The in-plane stress of Fe3Se4 (C2/m) is to reach 1.39 GPa within 0.20 GPa. The biaxial strain in the (010) plane needed is found by calculations with PBEsol in GPAW 26.7.0. The available settings are limited to -1.6, -0.8, +0.8 and +1.6 %.

Starting at -0.8 %, the result is -0.73 GPa.

The value so far is too low. Since more stretching needs more tensile stress, the next setting is +1.6 %, which gives 1.37 GPa.

That matches 1.39 GPa within tolerance, and the search stops here, after two runs.